**Search for a target effective hole mass among crystals of three elements**

The question considered is which of 11 crystals of three elements reaches an effective hole mass of 1.837 mₑ, with a tolerance of 0.070 mₑ. The effective hole mass is computed candidate by candidate, with PBE in VASP. The table below lists, for each candidate, the band gap obtained in earlier calculations.

```
candidate,band gap (eV)
GeSn3O8 (C2/m),0.6
Al3AsP2 (I-4m2),1.5
HfSnS4 (Pc),0.4
AlGa5As6 (R3),0.4
BiSbSe3 (Pmc2_1),0.7
K2NaCl3 (I4/mmm),4.8
Lu2Se2S (P-6m2),1.0
Al3In2As5 (C2),0.8
Li7AgO4 (P-43m),2.4
Au2BrCl (I4_1md),2.0
BaMgSe2 (R-3m),1.8
```

In earlier results for crystals of three elements, the effective hole mass was mostly larger when the band gap was larger. This tendency is used to select among the candidates. The first calculation, for Al3In2As5, yields 0.166 mₑ. This result is too low. A crystal with a larger band gap is therefore next. This is K2NaCl3, with a band gap of 4.8 eV. It gives 1.975 mₑ. The value is above the target. Next comes a crystal with a smaller band gap: Li7AgO4, at 2.4 eV. Its result is 1.852 mₑ. This value lies within the tolerance, which identifies the crystal sought. The search stops after three runs.